Our goal is a maximum zone-centre phonon frequency without LO shift of 804.1 cm⁻¹, within 20.0 cm⁻¹, among 12 crystals that contain zinc. We compute the maximum zone-centre phonon frequency without LO shift of one candidate after another with PBE in Quantum ESPRESSO.

Previous calculations supply the volume per atom for all candidates, which the table shows.

| candidate | structure | volume per atom (Å³) |
|---|---|---|
| MgZnO2 | P3m1 | 12.25 |
| ZnO | zinc blende | 12.30 |
| Mg3Zn2CdSe6 | P3m1 | 26.22 |
| ZnIr2B2 | I4/mmm | 11.30 |
| Zn2SiO4 | I4/mmm | 9.50 |
| MgZn4CdO6 | Cm | 13.00 |
| MgZn2CdTe4 | P3m1 | 32.39 |
| ZnCdTe2 | P-4m2 | 32.78 |
| MgZn4S5 | R3m | 20.69 |
| ZnPtF6 | R-3 | 13.26 |
| MgZnO2 | C2/m | 9.89 |
| MgZn2CdS4 | P3m1 | 22.31 |

Earlier results on crystals that contain zinc point to a trend: where the volume per atom is larger, the maximum zone-centre phonon frequency without LO shift is mostly lower. This trend guides the choice. Our first choice, Mg3Zn2CdSe6, yields 314.3 cm⁻¹. We need a higher value, so we choose Zn2SiO4, with a smaller volume per atom of 9.50 Å³. Its result is 811.6 cm⁻¹. The result lies within the tolerance of the target, which makes this the crystal we seek.